Screening crystals that contain aluminium by formation energy

Among 11 crystals that contain aluminium, which one reaches a formation energy of -0.17 eV/atom, to within 0.03 eV/atom? Candidates are calculated one by one with rev-vdW-DF2 in Quantum ESPRESSO 7.5.

For all candidates the mean atomic mass is known in advance:

```
candidate,mean atomic mass (u)
AlSiSe (R-3m),44.7
Al4B4AsN7 (Pmm2),20.3
Al2CuGeS5 (P3m1),38.9
AlB2N3 (P6_3/mcm),15.1
ScAlB2N4 (P3m1),18.7
AlB5Sb6 (Pm),67.6
Al2GaBN4 (Pmm2),23.8
Al3B3PN5 (P3m1),17.9
AlB3N4 (P-6m2),14.4
Al2PI (P-6m2),53.0
AlB5P6 (Amm2),22.2
```

For crystals that contain aluminium, those whose mean atomic mass is higher have mostly had a formation energy that is higher as well, according to earlier results. That guides which candidate comes next.

The calculation for Al3B3PN5, the first candidate, gives -0.39 eV/atom. The result is below the target. I turn to a crystal with a higher mean atomic mass, Al2GaBN4 (23.8 u), which gives -0.57 eV/atom. Against the tendency, Al2GaBN4 moved the value away from the target. Mean atomic mass is clearly not all that counts. I continue. Since the value is too low, a higher mean atomic mass is needed. Al2CuGeS5 has 38.9 u and gives -0.75 eV/atom. The result for Al2CuGeS5 goes against the guide, so mean atomic mass cannot be the only factor. The search continues from here. Since the value is too low, a higher mean atomic mass is needed. AlB5Sb6 has 67.6 u and gives 0.41 eV/atom. The last two results, on a straight line, call for a mean atomic mass near 53.2 u. Al2PI comes closest with 53.0 u and gives -0.16 eV/atom. The search is complete after five runs, since this crystal is the one that was looked for.